The task was to identify, among 8 crystals that contain germanium, a crystal with a net spin moment per atom of 0.7 μB ± 0.1 μB. I calculated candidates one by one using rSCAN in VASP 6.6.1. Structural relaxation was done separately, with PBEsol, before these runs. I start from the density of states near the Fermi level of the candidates, which earlier calculations have already determined. The values are listed below.

| candidate | structure | DOS within 0.2 eV of the Fermi level (states/eV per atom) |
|---|---|---|
| VNi2Pd3SiGe2 | Pm | 0.5 |
| Nb3Co3SiGe2 | P-62m | 0.7 |
| LaMn2Ge2 | I4/mmm | 0.8 |
| Mn3GaCo3Ge | P4mm | 0.8 |
| Co3Ge2Te2 | R-3m | 0.6 |
| Hf3Co3SiGe2 | P-62m | 0.5 |
| FeGe | P2_13 | 0.8 |
| Ti3Co3SiGe2 | P-62m | 0.6 |

I guide the choice by a trend seen in earlier results for crystals that contain germanium: those with a higher density of states near the Fermi level mostly have a larger net spin moment per atom.

I began with Mn3GaCo3Ge, whose net spin moment per atom I calculated as 1.5 μB. Since the value exceeds the target, I took Co3Ge2Te2, whose density of states near the Fermi level is lower at 0.6 states/eV per atom. The result was 0.6 μB. This crystal is the one I was looking for.